# Selecting from films that contain cadmium by band gap

Calculations with PBEsol in GPAW 26.7.0, done for one candidate at a time, are used to find which of 10 films that contain cadmium has a band gap of 2.08 eV, within 0.10 eV. The table below lists the mean nearest-neighbour distance of each candidate, taken from earlier calculations.

```
candidate       crystal structure    film  mean nearest-neighbour distance (Å)
NaScCdHg(110)                P4mm   7.4 Å                                2.945
ZnCdO2(11-20)                 R3m   6.7 Å                                1.953
MgCdSeS(11-20)               P3m1   6.3 Å                                2.453
ZnCdTe2(11-20)               P3m1   6.6 Å                                2.630
Na4ZnCdS4(001)               I222  10.9 Å                                2.547
CdHg2Te3(010)                Imm2   6.9 Å                                2.770
CaLaCd2(110)              Heusler   8.1 Å                                3.238
Cd2PbS3(100)                 Imm2   4.2 Å                                2.482
AlCd(10-10)                  R-3m   6.0 Å                                2.891
MgCd2S3(100)               Pmn2_1   8.2 Å                                2.431
```

For films that contain cadmium, earlier results point to a trend: a larger mean nearest-neighbour distance mostly comes with a smaller band gap. The choice of candidates follows it.

1. Starting with CaLaCd2(110), the calculation gives 0.00 eV.
2. Too low. Moving to a smaller mean nearest-neighbour distance, the next choice is Na4ZnCdS4(001) (2.547 Å), which yields 2.18 eV.

The target of 2.08 eV is met within the tolerance by this crystal, and no further candidates are needed.